# Selecting from crystals of space group P6_3/mmc by maximum zone-centre phonon frequency without LO shift

The task is to find, among 10 crystals of space group P6_3/mmc, a crystal with a maximum zone-centre phonon frequency without LO shift of 270 cm⁻¹, within 10 cm⁻¹. The maximum zone-centre phonon frequency without LO shift is computed for one candidate after another, using PBEsol in VASP.

Earlier calculations provide one number per candidate, the volume per atom. The table shows them.

| candidate | volume per atom (Å³) |
|---|---|
| Ta4SiC3 | 12.25 |
| Li2CuAs | 14.58 |
| InAuTe | 26.61 |
| LiAuGe | 16.25 |
| K3As | 36.55 |
| ScN | 13.20 |
| LiAuSn | 18.92 |
| AlP | 19.42 |
| BaS | 38.35 |
| SrIn2P2 | 25.74 |

Earlier results for crystals of space group P6_3/mmc show a trend. Those with a larger volume per atom mostly have a lower maximum zone-centre phonon frequency without LO shift. We use this to guide the choice.

First we take Li2CuAs. Its maximum zone-centre phonon frequency without LO shift is 429 cm⁻¹.

Too high. Next comes SrIn2P2, with a larger volume per atom of 25.74 Å³. It yields 276 cm⁻¹.

This lies within the tolerance. The search therefore stops at this crystal.